The question was at which biaxial strain in the (0001) plane the volume per atom of BaSr2Cl6 (P-6) comes to 26.783 Å³, within 0.080 Å³. We answered it with PET-OMat-S calculations in UPET. The accessible settings are restricted to -4.5, -3, -1.5 and 0 %.

The first run, at 0 %, gave 27.452 Å³. So far the result is too high. It is known that stretching a crystal usually gives it more volume. The search therefore moves to −1.5 %. There the value is 27.036 Å³. A straight line through the last two runs reaches the target at about −2.4 %. The nearest available setting is −3 %, which gave 26.621 Å³. The search ends without a suitable setting. The neighbouring settings −3 % and −1.5 % bracket the target of 26.783 Å³. Both results lie outside the tolerance. The nearer result is 26.621 Å³, obtained at −3 %. Linear interpolation places the target at about −2.4 %.